Consider 12 crystals of space group P-3m1. Using PBEsol in Quantum ESPRESSO 7.5, we calculate the effective hole mass candidate by candidate until one reaches 1.368 mₑ within 0.040 mₑ. We start from what earlier calculations have already established, namely the band gap of each candidate, given in the table that follows.

| candidate | band gap (eV) |
|---|---|
| NaAgCl2 | 1.477 |
| Li2SnO2 | 0.773 |
| Li2CuI3 | 1.609 |
| ZnBe2N2 | 3.304 |
| Ca2MgO3 | 3.957 |
| Zr2SN2 | 0.534 |
| CaMg2As2 | 1.140 |
| CsKBr2 | 4.265 |
| ScAl2GaO6 | 3.393 |
| Cs2PtC2 | 1.145 |
| Hf2CN4 | 2.518 |
| SrCa2Te3 | 1.360 |

The search is guided by a trend seen in earlier results for crystals of space group P-3m1. In these, the ones with a larger band gap mostly have a larger effective hole mass as well.

Beginning with Li2SnO2, we find 0.927 mₑ. That falls short, so we pick a candidate with a larger band gap, namely Hf2CN4 (2.518 eV), which yields 1.341 mₑ. The result meets the condition, so this is the crystal sought, found after two runs.